I used SCAN in VASP to find which of 8 crystals of three elements reaches a volume per atom of 20.357 Å³. The tolerance was 0.500 Å³, and each run covered one candidate. The mean atomic mass is already known for each candidate. Here it is:

```
candidate          mean atomic mass (u)
InCuO2 (P6_3/mmc)                  52.6
Co2AgSn (F-43m)                    86.1
PbSnS2 (R-3m)                      97.5
Cr3GaO (Pm-3m)                     48.3
GaIn3P4 (P-43m)                    67.3
Al2Ni5Pt (R-3m)                    67.8
Al3Sb2N (P3m1)                     56.4
SrGa2Ag3 (P6/mmm)                  91.8
```

I went by a trend seen in earlier results for crystals of three elements. Those with a higher mean atomic mass mostly have a larger volume per atom.

I started with PbSnS2, which gives 25.379 Å³.

Too high, so I picked Co2AgSn, whose mean atomic mass is lower at 86.1 u. Its result is 15.055 Å³.

The linear estimate from the last two results points to a mean atomic mass near 92.0 u. The closest remaining candidate is SrGa2Ag3, with 91.8 u. Its result is 20.459 Å³.

So this is the crystal that meets 20.357 Å³.